Here the question is which of 8 crystals that contain phosphorus reaches a minimum direct gap of 1.464 eV within 0.050 eV, answered by calculating one candidate at a time with revPBE+D3 in GPAW 26.7.0. Prior to computing the properties, each structure was relaxed with PBEsol.

For each candidate, the known mean atomic mass is given in the following table.

| candidate | mean atomic mass (u) |
|---|---|
| Ga2AsP (Cm) | 61 |
| Ga2AsP (Pmn2_1) | 61 |
| Al5InP6 (P3m1) | 36 |
| Ga6As5P (P3m1) | 69 |
| Al4Sb3P (Pmm2) | 63 |
| Zn2PI (P3m1) | 72 |
| Al6As5P (P3m1) | 47 |
| AlGa2As2P (I-4m2) | 58 |

Earlier results for crystals that contain phosphorus show that those with a higher mean atomic mass mostly have a smaller minimum direct gap. This trend guided the choice of candidates. Calculation starts with Ga2AsP (Cm), which gives 1.127 eV. Below target. Next is Al6As5P, chosen for its lower mean atomic mass (47 u), with the result 2.087 eV. A linear estimate from the last two results places the target near a mean atomic mass of 56 u, so AlGa2As2P, at 58 u the closest among those left, is calculated next. It yields 1.471 eV. This crystal is therefore the one sought, and the search ends here.